**Screening crystals that contain mercury by bulk modulus**

We search 16 crystals that contain mercury for a bulk modulus of 94.03 GPa, within 2.00 GPa. Candidates are calculated one by one with MACE-MPA-0 in MACE 0.3.16. Earlier calculations give the mean nearest-neighbour distance of each candidate:

```
candidate       structure  mean nearest-neighbour distance (Å)
HgGeSb2               R3m                                 2.73
Mg3HgTe2SeS          P3m1                                 2.65
Cu2HgSnSe2S2         Fmm2                                 2.41
Li4HgP2              R-3m                                 2.51
MgHgO2               Amm2                                 2.15
LuHg            CsCl type                                 3.16
Mg2In2HgBi             Pm                                 3.10
Mg4Zn3HgTe6Se2         Cm                                 2.65
MgZn3Hg2Se6            P1                                 2.53
Mg3HgO4                Cm                                 2.02
MgHgSn2As4            I-4                                 2.66
Cu2HgSiSe4          I-42m                                 2.41
ZnCd2HgO4            P3m1                                 2.14
Hf2ZnHgO6              R3                                 2.06
MgHg2Te3             P3m1                                 2.85
Ba2SrCa3Hg4            Pm                                 3.31
```

In crystals that contain mercury, a larger mean nearest-neighbour distance tends to come with a lower bulk modulus. Earlier results show this, and it steers the next pick. The first candidate is Mg4Zn3HgTe6Se2. Its bulk modulus comes out as 39.49 GPa. That is too low. So we take a crystal with a smaller mean nearest-neighbour distance: Mg3HgO4, at 2.02 Å. It gives 94.02 GPa. This crystal fits. No further candidate is needed.